Finding the biaxial strain in the (001) plane that gives LaSF (P4/nmm) a chosen minimum direct gap

Calculations with PBE0@PBE, run in GPAW 26.7.0, can tell us at which biaxial strain in the (001) plane the minimum direct gap of LaSF (P4/nmm) comes to 3.090 eV, within a tolerance of 0.030 eV. The crystal structures used here had been relaxed beforehand with a different method, PBEsol. Only the following settings can be computed: -1.5, 0, +1.5 and +3 %.

The search opens at 0 %, with a result of 3.165 eV. Since the result lies above the target and one run says nothing about the trend, a second run follows at +1.5 %. The result is 3.304 eV. If the result changed in a straight line, the target would lie at about −0.8 %. The run at −1.5 %, the nearest available setting, gives 3.027 eV. Here the search comes up empty. The results for −1.5 % and 0 % lie on either side of 3.090 eV, and there is no setting between them to try. Neither is within the tolerance, though −1.5 % is the closer one, with 3.027 eV. Joining the two results with a straight line gives an estimate of about −0.8 %.